We looked for a crystal with a Fermi velocity of 2.59 ×10⁵ m/s, give or take 0.20 ×10⁵ m/s, among 12 crystals that contain tellurium. Candidates were calculated one by one with PBE in GPAW. These calculations start from structures that were relaxed with PBEsol beforehand. Here is the mean atomic mass of every candidate, known beforehand:

| candidate | structure | mean atomic mass (u) |
|---|---|---|
| PdPtTe2 | P-3m1 | 139.2 |
| ScTlTe2 | P4/mmm | 126.1 |
| MgNiTe2 | P-4m2 | 84.5 |
| Mn2TeO | R-3m | 63.4 |
| FeTe | NiAs type | 91.7 |
| PtTe | rock salt | 161.3 |
| CrTlTe2 | P4/mmm | 127.9 |
| InAuTe2 | R3m | 141.7 |
| RbMnTe2 | I-4m2 | 98.9 |
| Mn2TeS | R-3m | 67.4 |
| HgPbTeS | P4/mmm | 141.9 |
| MgFeTe2 | P-4m2 | 83.8 |

Earlier results for crystals that contain tellurium show that those with a higher mean atomic mass mostly have a higher Fermi velocity. This helps decide which candidate to try next.

The search begins with MgFeTe2, at 0.68 ×10⁵ m/s. That is too low, so next comes a crystal with a higher mean atomic mass: RbMnTe2, at 98.9 u. It gives 3.92 ×10⁵ m/s. Going by a linear estimate through the last two results, the target needs a mean atomic mass of about 92.7 u. Next is FeTe, closest at 91.7 u, which gives 2.72 ×10⁵ m/s. That fits, so the search stops with this crystal.